Which share of Se replaced by S puts the band gap of Ga2TeSe (single layer) at 1.72 eV, within 0.02 eV? Calculations with r2SCAN in VASP settle it. Runs are only available at 0, 33.3, 66.7 and 100 %.

First run at 33.3 %, result 1.60 eV. That falls short, and the direction isn't clear from one run. At 0 % I get 1.71 eV. That is within the tolerance, so the search stops here.